## Searching among crystals of space group P1 for a chosen band gap

The search covers 15 crystals of space group P1, with the goal of a band gap of 2.5 eV within 0.2 eV. One candidate at a time is calculated with HSE06@PBE, run in GPAW 26.7.0. The geometries of the crystals come from an earlier relaxation with r2SCAN. The mean atomic mass is already known for each candidate and is listed in the following table.

| candidate | mean atomic mass (u) |
|---|---|
| CdHg5S6 | 109.0 |
| Ba3SrMo4O16 | 47.5 |
| Al2Ga4As3P3 | 54.2 |
| MgZnCdO3 | 41.7 |
| TaNbO5 | 50.6 |
| MgZn3Cd2O6 | 45.1 |
| Mg2Cd2HgTe2Se3 | 96.6 |
| CdHg5Se6 | 132.4 |
| Zn2CdHg2PbS6 | 87.0 |
| CdHg5Te6 | 156.7 |
| Be4Se3S5 | 36.1 |
| Cs3P2Br4Cl5 | 68.4 |
| SiGeSO3 | 30.1 |
| AlGa3InBP6 | 45.6 |
| Na4MgZnSi2O8 | 22.9 |

In earlier results for crystals of space group P1, candidates with a higher mean atomic mass have mostly had a smaller band gap. This is used here to narrow the choice. We begin with AlGa3InBP6, for which the calculation gives 1.9 eV. The result lies below the target, so the next choice is SiGeSO3, with a lower mean atomic mass of 30.1 u. This gives 5.0 eV. Joining the last two results with a straight line points to a mean atomic mass of about 42.6 u. Among those still untried, MgZnCdO3 (41.7 u) is nearest, and its result is 2.6 eV. Its result matches the target of 2.5 eV within the tolerance, so the search stops after three runs with this crystal.